Calculations with GLLB-SC in GPAW 26.7.0 are used to find, among 11 crystals of space group Cm, one whose effective hole mass is 0.20 mₑ within 0.02 mₑ. Candidates are taken one at a time. The geometries were taken from an earlier relaxation with PBEsol.

The following table lists the band gap of the candidates, drawn from calculations carried out earlier.

| candidate | band gap (eV) |
|---|---|
| Zn3PbTe2Se2 | 1.42 |
| MgZn2CdSe4 | 2.42 |
| Si3Ge | 0.96 |
| Si3Ge3Sn2 | 0.40 |
| Mg4Te3Se | 4.10 |
| Zn3CdTe4 | 1.75 |
| Si5PbC6 | 1.52 |
| Mg3ZnCd2Te6 | 2.39 |
| Zn5CdTeSeS4 | 1.90 |
| Al2GaN3 | 5.24 |
| Zn3Cd3Te5S | 1.35 |

Among crystals of space group Cm, a larger band gap has mostly gone with a larger effective hole mass in earlier results, and the choice of candidates is guided by this.

The first calculation, for Zn3Cd3Te5S, yields 0.26 mₑ.

Since the result exceeds the target, Si3Ge is chosen next for its smaller band gap of 0.96 eV. Its value is 0.20 mₑ.

The crystal sought has therefore been found, after two runs.